### Finding the pressure at which Y3Ni13B2 (P6/mmm) reaches a target density

The density of Y3Ni13B2 (P6/mmm) depends on the pressure. Using PET-OMat-S in UPET, we search for the setting that brings it to 7.76 g/cm³, within 0.01 g/cm³. The setup permits calculations at 0, 1.5, 3 and 4.5 GPa, and no other values can be chosen.

The run at 0 GPa serves as a starting point and gives 7.61 g/cm³. It is known that pressure raises the density. With the present value too low, the search therefore continues with 3 GPa, and the result is 7.76 g/cm³. Since this is within the tolerance, the search is complete.